To identify which of 11 crystals of space group Cmc2_1 has a band gap of 1.4 eV within 0.1 eV, we compute the band gap of individual candidates sequentially with PBE in SIESTA. All calculations were performed on structures previously relaxed at the r2SCAN level.

The candidates and their known mean atomic mass are listed as follows.

| candidate | mean atomic mass (u) |
|---|---|
| WP2 | 82 |
| Pd3PtGe4 | 101 |
| TaAlO4 | 45 |
| ScTaO4 | 48 |
| ScNbO4 | 34 |
| ScIn2N3 | 53 |
| TaInO4 | 60 |
| Pd3PtSi2Ge2 | 89 |
| Cs2S3 | 72 |
| ZrTi3Si4 | 43 |
| Pd3PtSi4 | 78 |

For crystals of space group Cmc2_1, prior data suggest that the mean atomic mass and the band gap move in opposite directions: a higher mean atomic mass mostly coincides with a smaller band gap. This relation is used to guide the search.

1. The search starts with TaAlO4, which gives 3.4 eV.
2. With the result too high, Cs2S3 is selected for its higher mean atomic mass (72 u). Its calculated value is 1.4 eV.

Its result meets the target of 1.4 eV, so this is the crystal that was looked for.